Calculations with SevenNet-0 in SevenNet 0.13.0 were used to find at which biaxial strain in the (001) plane the volume per atom of Hf2Ti3N5 (C2/m) came to 10.325 Å³, within 0.020 Å³. The settings open to the runs were limited to -2.4, -1.6, -0.8 and 0 %.

The first run, at 0 %, gave 10.541 Å³. The last value was too high. The next setting, -1.6 %, was taken from the side indicated by the fact that stretching a crystal usually gives it more volume, and the run gave 10.361 Å³. This moved toward the target without reaching it, so the search continued in the same direction to -2.4 %, which gave 10.266 Å³. Between the adjacent settings -2.4 % and -1.6 %, the result passed through 10.325 Å³ without either value landing within the tolerance. The recorded best was -1.6 %, with 10.361 Å³. On a straight line between the two results, the target would be reached at about -1.90 %.